## Locating the biaxial strain in the (0001) plane at which MgSiN2 (R3m) attains a target maximum zone-centre phonon frequency without LO shift

We determine the biaxial strain in the (0001) plane at which the maximum zone-centre phonon frequency without LO shift of MgSiN2 (R3m) reaches 1002.79 cm⁻¹ within 2.00 cm⁻¹, using PBE calculations in VASP 6.6.1. Calculations are available only at the following settings: -1.5, 0, +1.5 and +3 %.

The first run, at 0 %, gives 1029.53 cm⁻¹.

This is above the target. A second run at -1.5 % establishes the direction and gives 1045.23 cm⁻¹.

The linear estimate is +2.6 %. The nearest setting, +3 %, is calculated next and gives 1001.68 cm⁻¹.

This agrees with the target within the tolerance. The search ends after three runs.

The following table gives each run described above, in the order in which it was made.

| strain (%) | max. phonon at Γ, no LO shift (cm⁻¹) |
|---|---|
| 0 | 1029.53 |
| -1.5 | 1045.23 |
| 3 | 1001.68 |